We look among 12 crystals that contain antimony for one with an elastic constant C11 of 251 GPa, within 7 GPa. The candidates are calculated one after the other with PET-OMat-S, using UPET 0.3.1. For each candidate, the volume per atom is already known from previous calculations. These values are collected below.

| candidate | structure | volume per atom (Å³) |
|---|---|---|
| Nb8Ni2SiSb | P422 | 17.1 |
| Cu3Sb2 | Pn-3m | 21.1 |
| Ga3SbAs2 | I-4m2 | 25.8 |
| Ba2Pd4Sb3P | P4mm | 25.0 |
| Pt7Sb | Fm-3m | 16.2 |
| AlSb | Pa-3 | 27.5 |
| Ir7Sb | Fm-3m | 15.1 |
| LiSbTe2 | R3m | 37.0 |
| Ga2InSb3 | P3m1 | 32.2 |
| Al4SbAs3 | P-43m | 25.2 |
| Al2GaBSbAs5 | R3m | 23.4 |
| Al4Sb3As | P-43m | 28.5 |

Among crystals that contain antimony, a larger volume per atom has mostly gone together with a lower elastic constant C11 in earlier results, and this is used to choose among the candidates.

We start with Al4SbAs3. Its elastic constant C11 is 95 GPa.

Since the value falls short of the target, the next candidate should have a smaller volume per atom. This is Nb8Ni2SiSb, at 17.1 Å³, which yields 253 GPa.

This crystal meets the requirement, and the search is complete.